## Finding a target electron affinity among films with (101) faces that contain oxygen

This section records a search among 13 films with (101) faces that contain oxygen for one with an electron affinity of 1.215 eV, within 0.100 eV. Each candidate was calculated in turn with HSE06 in the unnamed plane-wave code. The table below lists the mean nearest-neighbour distance of each candidate, taken from earlier calculations.

```
candidate      crystal structure    film  mean nearest-neighbour distance (Å)
HfGeO4(101)               I4_1/a  13.2 Å                               1.8150
TiO2(101)               I4_1/amd   7.0 Å                               1.8415
GeO2(101)               P4_12_12   4.1 Å                               1.7561
Ba3Lu2O6(101)             I4/mmm  12.6 Å                               2.2477
BiVO4(101)                I4_1/a   4.7 Å                               1.7591
YVO4(101)                 I4_1/a   9.1 Å                               1.7857
ScVO4(101)                I4_1/a  13.2 Å                               1.7673
LaNbO4(101)               I4_1/a  14.6 Å                               1.9419
CaMoO4(101)               I4_1/a  14.2 Å                               1.8600
HfO2(101)               P4_2/nmc  14.6 Å                               2.0654
CaWO4(101)                I4_1/a  14.2 Å                               1.8753
Sr3Al2O6(101)             I4/mmm   3.7 Å                               1.9874
SiO2(101)               P4_12_12   8.2 Å                               1.6203
```

I relied on a trend seen in earlier results for films with (101) faces that contain oxygen: where the mean nearest-neighbour distance is larger, the electron affinity mostly falls.

My first calculation was for CaMoO4(101). The result is 2.048 eV. Too high, so I looked for a larger mean nearest-neighbour distance and took HfO2(101) (2.0654 Å). The result is 1.837 eV. The result lies above the target, so the next candidate was Ba3Lu2O6(101), with a larger mean nearest-neighbour distance of 2.2477 Å. Its result is 1.068 eV. Outcome of the search: no crystal found. Judging from the results and the rule I followed, the mean nearest-neighbour distance of the wanted crystal should lie between 2.0654 Å and 2.2477 Å, yet no remaining candidate has a value there. Closest result: Ba3Lu2O6(101), 1.068 eV.